This section searches 10 crystals of space group P-3m1 for one whose Fermi velocity equals 3.470 ×10⁵ m/s, allowing a deviation of 0.100 ×10⁵ m/s. Each candidate is calculated separately in VASP with revTPSS.

The following table lists the volume per atom of the candidates, taken from earlier calculations.

| candidate | volume per atom (Å³) |
|---|---|
| NbMoN2 | 10.49 |
| VMoN2 | 9.32 |
| AlMoN2 | 9.24 |
| HfTaC2 | 12.29 |
| LiTiTe2 | 22.91 |
| TaNbC2 | 11.69 |
| TiMoN2 | 9.81 |
| TaMoC2 | 10.99 |
| LiTiS2 | 15.61 |
| LiTiSe2 | 18.02 |

Earlier results for crystals of space group P-3m1 show that those with a larger volume per atom mostly have a lower Fermi velocity. This tendency guides the choice of candidates here.

As the first candidate, VMoN2 is calculated, yielding a Fermi velocity of 4.901 ×10⁵ m/s. Since the result exceeds the target, the next candidate is chosen with a larger volume per atom. This is LiTiS2, with a volume per atom of 15.61 Å³, and its calculation yields 3.822 ×10⁵ m/s. A linear estimate from the last two results puts the target near a volume per atom of 17.66 Å³. The closest remaining candidate is LiTiSe2 (18.02 Å³), which yields 3.421 ×10⁵ m/s. The result matches the target of 3.470 ×10⁵ m/s within the tolerance, so this crystal is identified as the one sought.